**Which share of O replaced by Se sets the lattice parameter c of CaGe2O5 (P-1) to a given value**

The aim is the share of O replaced by Se at which CaGe2O5 (P-1) has a lattice parameter c of 6.91 Å (tolerance 0.01 Å). Runs were done with HSE06 in the unnamed plane-wave code. There are no runs outside 0, 3.33, 5 and 10 %, so intermediate settings cannot be checked.

The initial calculation at 3.33 % gives 6.94 Å. Too high. With a single point the direction is unknown, so a second run at 0 %: 6.91 Å. This meets the target within the tolerance. Total: two runs.